Search for the pressure at which Zr3Al (Cu3Au type) reaches a set density

I want to find the pressure at which Zr3Al (Cu3Au type) has a density of 6.284 g/cm³, within 0.020 g/cm³. For this, I run r2SCAN calculations in the unnamed plane-wave code. I can run the calculations only at the following settings: 0, 2, 4, 6 and 8 GPa.

At 4 GPa, the first calculation yields 6.178 g/cm³. The last run left the value too low. Given that pressure raises the density, the next setting should be 6 GPa. With it I get 6.281 g/cm³. With this the target is met, and I close the search after two runs.